The aim is to find the biaxial strain in the (001) plane at which the strain normal to the plane of LiAlO2 (P4_12_12) reaches -1.718 % within 0.200 %. Each run uses rigid-ion Morse in LAMMPS 22 Jul 2025. Only the settings -1.6, -0.8, +0.8 and +1.6 % are available for calculation.

The first run, at +0.8 %, gives -0.820 %. The last result was too high. The relevant physical fact is that a crystal that is stretched in a plane usually gets thinner across it. Accordingly, +1.6 % was chosen next. This run gave -1.629 %. The deviation from -1.718 % is within the tolerance. In total, the search took two runs.